Here the aim is to adjust the strain along [001] under uniaxial stress until the volume per atom of ZrHfO4 (Pc) comes within 0.006 Å³ of 11.305 Å³. Each run is a calculation with PET-MAD-S 1.6 in UPET. Only the settings -0.5, 0, +0.5 and +1 % are available for the calculations.

The first run, at 0 %, gives 11.255 Å³. Our result is too low, and we use what is known to decide the next step. As stretching a crystal usually gives it more volume, the appropriate setting is +0.5 %. With it we obtain 11.286 Å³.

A linear estimate from the last two runs places the target near +0.81 %. The closest setting we can use is +1 %, and there the result is 11.318 Å³. The results for +0.5 % and +1 % bracket the target of 11.305 Å³, and there is no setting between them. Neither result lies within the tolerance. The best we can report is +1 %, which gives 11.318 Å³, together with a linear estimate of about +0.80 % for the setting that would meet the target.